Which of 13 films that contain sulfur has an ionisation energy of 5.77 eV, within 0.04 eV? To answer this, we run PBEsol+D3(BJ) calculations in GPAW, one candidate at a time. Before these calculations, we relax the crystal structures with PBE. Earlier calculations give the band gap of each candidate, as listed below.

| candidate | crystal structure | film | band gap (eV) |
|---|---|---|---|
| Cd5Te3S2(110) | – | 12 Å, S at the surface | 0.81 |
| ZnHg2SeS2(11-20) | P3m1 | 8.3 Å | 0.99 |
| BaSeS(010) | Cc | 9.8 Å | 1.23 |
| MgZnSeS(11-20) | P3m1 | 4.1 Å | 3.18 |
| Zn2SeS(11-20) | P3m1 | 5.9 Å | 2.35 |
| Hg3TeS2(110) | – | 7 Å, S at the surface | 0.36 |
| Cd3Te2S(10-10) | – | 12 Å, S at the surface | 0.89 |
| ZnCdSeS(11-20) | P3m1 | 4.1 Å | 2.46 |
| Cd2SeS(11-20) | P3m1 | 8.6 Å | 1.61 |
| CdHgTeS(11-20) | P3m1 | 8.9 Å | 1.07 |
| Zn2CdS3(100) | I-4m2 | 7.9 Å | 1.93 |
| Cd3TeSeS(11-20) | P3m1 | 4.4 Å | 1.95 |
| SiS2(110) | I-42d | 8.0 Å | 2.33 |

The choice follows a trend from earlier results. In films that contain sulfur, the ionisation energy is mostly higher when the band gap is larger. The first candidate is CdHgTeS(11-20), and its ionisation energy is 5.58 eV. With the result below the target, we turn to a larger band gap. The candidate BaSeS(010) has a band gap of 1.23 eV and gives 4.39 eV. The result for BaSeS(010) moves away from the target, against the rule of thumb, so the band gap is not all that counts. We continue the search. To raise the result, we look for a crystal with a larger band gap. MgZnSeS(11-20), at 3.18 eV, gives 6.40 eV. Drawing a straight line through the last two points, we find the target at a band gap of roughly 2.57 eV. We choose ZnCdSeS(11-20), whose band gap of 2.46 eV lies closest, and obtain 6.17 eV. Because the result is too high, we move to a smaller band gap and choose Cd3TeSeS(11-20) (1.95 eV). Its result is 5.76 eV. This matches 5.77 eV within the tolerance, so the search ends here after five runs.